At which strain along [010] under uniaxial stress does the density of HfTiIr2Si4 (Pm) reach 10.140 g/cm³, within 0.007 g/cm³? To answer this, we ran PET-MAD-S 1.6 calculations in UPET 0.3.1. Keep in mind that results exist only at -3, -2, -1 and 0 %.

A first calculation at -3 % comes out at 10.235 g/cm³.
The value so far is too high. Since stretching a crystal usually lowers its density, the next setting to try is -1 %, which gives 10.141 g/cm³.
This lands within the tolerance around the target of 10.140 g/cm³, so no further runs are needed.